Here I determine the pressure at which NaMnF4 (Cmmm) reaches a volume per atom of 10.36 Å³, within 0.10 Å³, by calculation with PBEsol in VASP 6.6.1. Only the following settings can be computed: 0, 5, 10, 15 and 20 GPa.

I start at 0 GPa, which gives 12.84 Å³. The result is too high. I know that pressure lowers the volume per atom, so the next setting is 5 GPa. It gives 11.87 Å³. A linear estimate from the last two runs puts the target at about 12.8 GPa. I use the nearest setting, 15 GPa, and obtain 10.77 Å³. The straight line through the last two runs crosses the target at about 18.7 GPa. I therefore calculate at 20 GPa, the nearest setting, which yields 10.38 Å³. This satisfies the tolerance, so no further run is needed.